## Adjusting the strain along [0001] under uniaxial stress to set the volume per atom of LiMn4O8 (R-3m)

At which strain along [0001] under uniaxial stress does the volume per atom of LiMn4O8 (R-3m) reach 10.51 Å³, within 0.01 Å³? We answer this with a series of PBEsol calculations in Quantum ESPRESSO. Because the runs could be performed only at -1, 0, +1 and +2 %, the search for the wanted value is restricted to these settings.

The search opens with a run at 0 %, which gives 10.59 Å³. The value so far was too high. Because stretching a crystal usually gives it more volume, the next run used -1 %, which gave 10.51 Å³. That is close enough to the target of 10.51 Å³, and the search is complete after two runs.